The question is which share of Se replaced by S brings the mean nearest-neighbour distance of NbMoSe4 (single layer) to 2.437 Å, within 0.007 Å. It is answered with SevenNet-l3i5 in SevenNet 0.13.0. Values are available at 0, 25, 50, 75 and 100 %. Other settings have no entries.

At 0 %, the first run gives 2.572 Å.

The first run used a setting at one end of the range. Its result was too high. Only settings on one side are left. The next run uses 50 % and gives 2.481 Å.

A linear estimate from the last two runs gives about 74 %. We run at the nearest setting, 75 %, and get 2.458 Å.

A straight line through the last two runs reaches the target at about 98 %. The nearest available setting is 100 %. It gives 2.433 Å.

This is within the tolerance. The search ends here.

All runs from this search are listed below in the order they were made.

| share replaced (%) | mean nearest-neighbour distance (Å) |
|---|---|
| 0 | 2.572 |
| 50 | 2.481 |
| 75 | 2.458 |
| 100 | 2.433 |